**Adjusting number of layers to reach a target minimum direct gap in Ga2SeS (P3m1)**

For Ga2SeS (P3m1), the question is which number of layers gives a minimum direct gap of 2.28 eV, with a tolerance of 0.06 eV. The runs use LDA in VASP. Structural relaxation was done beforehand with r2SCAN+D3(BJ), a different method from that of the calculations themselves. Calculations are available only at 1, 2, 3 and 4 layers.

The first run, at 2 layers, gives 1.67 eV. As the value falls short of the target and the direction is not yet known, the next run is at 1 layer. It gives 2.25 eV. This meets the target of 2.28 eV within the tolerance, which ends the search.